To find the biaxial strain in the (0001) plane at which AlN (wurtzite) has an isotopically pure lattice thermal conductivity at 300 K of 329.16 W/(m K) (within 3.00 W/(m K)), I ran PBEsol calculations in Quantum ESPRESSO. Only -2.25, -1.5, -0.75 and 0 % are available as settings for the runs.

The first run is at 0 % and gives 306.21 W/(m K). The opening run was at the limit of the settings and gave too low a value. All other settings are therefore on the same side, and -1.5 % came next. It returned 345.71 W/(m K). Linearly, the last two runs point to about -0.87 %. The nearest setting is -0.75 %, and the calculation there gives 327.13 W/(m K). That is within the tolerance, so the search stops here.